A search over biaxial strain in the (001) plane for a target strain normal to the plane in Sr2HfSnO6 (I4/m)

At which biaxial strain in the (001) plane does Sr2HfSnO6 (I4/m) reach a strain normal to the plane of 2.11 %, within 0.20 %? We determine this by PBEsol calculations with VASP. Keep in mind that calculations are possible at -3, -1.5, +1.5 and +3 % and at no other settings.

We start at +3 % and obtain -1.61 %. Known from physics: a crystal that is stretched in a plane usually gets thinner across it. With the current value too low, the search moves to +1.5 % and obtains -0.85 %. Drawing a straight line through the last two results, we expect the target near -4.3 %. The closest setting we can use is -3 %. It gives 2.01 %. This lies within the tolerance around the target of 2.11 %, so the search ends after three runs.